**A target change in volume per atom among bismuth-doped crystals**

Using the unnamed code at the HSE06 level, we looked for a crystal among 9 bismuth-doped crystals whose change in volume per atom is 1.922 %, within 0.100 %, one calculation at a time.

The table gives the distance to the site's neighbours of each candidate, taken from earlier calculations.

| candidate | crystal structure | defect | mean distance to neighbours (Å) |
|---|---|---|---|
| TaSi4C5 | P3m1 | Bi-doped, cell of 40 atoms | 2.3992 |
| Mg2Si | antifluorite | Bi-doped, cell of 48 atoms | 2.9457 |
| Ni3Si | Cu3Au type | Bi-doped, cell of 32 atoms | 2.5840 |
| WSi2 | I4/mmm | Bi-doped, cell of 48 atoms | 2.7330 |
| W | bcc | Bi-doped, cell of 32 atoms | 2.8320 |
| Pt | fcc | Bi-doped, cell of 27 atoms | 2.8151 |
| Au5Sn | R32 | Bi-doped, cell of 24 atoms | 3.0280 |
| In | I4/mmm | Bi-doped, cell of 32 atoms | 3.3992 |
| AlNi | CsCl type | Bi-doped, cell of 32 atoms | 2.7439 |

Earlier results for bismuth-doped crystals suggest that the change in volume per atom is mostly smaller where the distance to the site's neighbours is larger, and the search uses this as a guide.

The first candidate is Bi-doped W, with a change in volume per atom of 1.098 %. Since the value falls short, we chose Bi-doped WSi2, with a smaller distance to the site's neighbours of 2.7330 Å, and obtained 2.041 %. A straight line through the last two results puts the target at a distance to the site's neighbours of about 2.7455 Å. Of those left, Bi-doped AlNi comes nearest (2.7439 Å), and it gives 5.705 %. With Bi-doped AlNi the result drifted away from the target, against expectation from the distance to the site's neighbours. So the distance to the site's neighbours is not all that counts, and we went on. To bring the value down I go to a larger distance to the site's neighbours: Bi-doped Pt at 2.8151 Å gives 1.985 %. So this is the one, and the search is complete after four runs.